Question: at which strain along [111] under uniaxial stress does the volume per atom of GaSb (zinc blende) reach 29.11 Å³, within 0.02 Å³? Calculations with r2SCAN in VASP are used to answer it. Runs are possible only at the following settings: 0, +0.75, +1.5 and +2.25 %.

At 0 %, the first calculation yields 28.85 Å³. So far the result is too low. It is known that stretching a crystal usually gives it more volume. The next setting is therefore +0.75 %, and it yields 28.98 Å³. A straight line through the last two runs reaches the target at about +1.50 %. The nearest available setting is +1.5 %, which gives 29.11 Å³. The result matches 29.11 Å³ within the tolerance. The search ends here.

All runs are collected in the following table in chronological order.

```
strain (%)  volume per atom (Å³)
0                          28.85
0.75                       28.98
1.5                        29.11
```